# Finding the right pressure for a chosen band gap in MgTe (wurtzite)

We want the pressure at which MgTe (wurtzite) has a band gap of 2.723 eV, to within 0.030 eV, and we find it with PBE+SOC calculations in VASP. The possible settings are 0, 1.5, 3 and 6 GPa. Runs at other values are not an option.

At 0 GPa, the first calculation comes out at 2.100 eV. The opening run sat at one end of the range of settings, and its value was too low. With only one direction left to explore, we move to 3 GPa, which produces 2.442 eV.

Drawing a straight line through the last two results puts the target near 5.5 GPa. We take 6 GPa, the closest setting on offer, and get 2.720 eV. With this result inside the tolerance, the search is complete after three runs.